# Search for a target formation energy among crystals that contain titanium

A crystal with a formation energy of -0.566 eV/atom within 0.100 eV/atom is sought among 11 crystals that contain titanium. The calculations, performed one candidate at a time, employ MACE-MPA-0 in MACE. Earlier calculations provide the mean nearest-neighbour distance for every candidate, as summarised in the following table.

| candidate | structure | mean nearest-neighbour distance (Å) |
|---|---|---|
| TiTaCN | R3m | 2.1568 |
| TiAlNiRu | P4mm | 2.5726 |
| Ti3Fe3Sn2 | P-6m2 | 2.6312 |
| ZrHfTiN3 | Imm2 | 2.2063 |
| ZrTi2VSi8 | Pmm2 | 2.5027 |
| TiAl2 | fluorite | 2.6549 |
| Ca2TiTaO6 | I4/m | 2.0955 |
| TiS | rock salt | 2.4415 |
| Ti2CoPtSi2 | P2_1/m | 2.4145 |
| BaCaTiO4 | I4mm | 2.1386 |
| Ti6CN5 | C2/m | 2.1113 |

Among crystals that contain titanium, previous calculations indicate that a larger mean nearest-neighbour distance generally accompanies a higher formation energy, and the selection is made accordingly.

For the first candidate, ZrHfTiN3, the calculation yields -1.748 eV/atom.

This result is too low, so a crystal with a larger mean nearest-neighbour distance is chosen next: TiS, with a mean nearest-neighbour distance of 2.4415 Å. It gives -1.209 eV/atom.

The value lies below the target. The next candidate, TiAlNiRu, has a larger mean nearest-neighbour distance of 2.5726 Å and gives -0.647 eV/atom.

Its result meets the target of -0.566 eV/atom, so this is the crystal that was looked for.